Selecting by surface energy from a set of films that contain gallium

Which of 9 films that contain gallium has a surface energy of 1.6 J/m², within 0.1 J/m²? The surface energy is calculated with PBEsol in VASP, one candidate at a time. Before the search, we gather the mean nearest-neighbour distance of each candidate from earlier calculations into a table.

| candidate | crystal structure | film | mean nearest-neighbour distance (Å) |
|---|---|---|---|
| AlGaNi2(110) | Heusler | 6.1 Å | 2.44 |
| Sc3Ga2N5(001) | C2/m | 9.8 Å | 2.02 |
| Al2GaCo2(11-20) | P3m1 | 6.0 Å | 2.38 |
| Ga3In2As5(11-20) | R3m | 8.2 Å | 2.49 |
| GaIn2Sb3(100) | I-4m2 | 6.8 Å | 2.74 |
| Al2GaSb3(010) | Cm | 6.5 Å | 2.66 |
| Al2Ga3Sb4As(100) | Imm2 | 4.3 Å | 2.56 |
| GaInBi2(001) | P-4m2 | 9.6 Å | 2.98 |
| Ga2InP3(11-20) | P3m1 | 7.9 Å | 2.36 |

Among films that contain gallium, a larger mean nearest-neighbour distance mostly goes with a lower surface energy, according to earlier results. This helps us choose the next candidate. The first candidate is GaInBi2(001), and its surface energy comes out as 0.3 J/m². We are below the target, so we move to AlGaNi2(110), with a smaller mean nearest-neighbour distance of 2.44 Å. Its result is 1.6 J/m². We have found the crystal we were looking for, which ends the search.